The following question is considered: which of 14 crystals that contain silicon has a band gap of 5.705 eV, within 0.200 eV? The band gap is obtained with PBEsol+D3(BJ) in GPAW 26.7.0, one candidate after another.

Earlier calculations provide the mean nearest-neighbour distance for every candidate. These values are collected in the following table.

| candidate | mean nearest-neighbour distance (Å) |
|---|---|
| Mg2SiO4 (spinel) | 1.78 |
| SrAl2GaSi (P-3m1) | 2.65 |
| MgSiP2 (I-42d) | 2.31 |
| KAlSi (half-Heusler) | 2.84 |
| SiC (zinc blende) | 1.88 |
| SiO2 (P3_221) | 1.63 |
| SiC (P-6m2) | 1.75 |
| ZnSiAsP (P3m1) | 2.27 |
| SnGeSiC (Pmn2_1) | 2.07 |
| Si3Sn2C (P321) | 2.06 |
| CeCu2Si2 (I4/mmm) | 2.48 |
| NaAlSi (P4/nmm) | 2.70 |
| Si6SnC5 (P31m) | 1.82 |
| SiO2 (fluorite) | 1.97 |

Earlier results for crystals that contain silicon show that those with a larger mean nearest-neighbour distance mostly have a smaller band gap. This is used to guide the choice of candidates.

The first candidate is SiC (zinc blende), for which a band gap of 1.226 eV is obtained.

A crystal with a smaller mean nearest-neighbour distance is needed because the last value is too low. The choice falls on SiO2 (P3_221) (mean nearest-neighbour distance 1.63 Å), which gives 5.744 eV.

The target is met by SiO2 (P3_221), for which 5.744 eV is obtained. In all, two runs were required.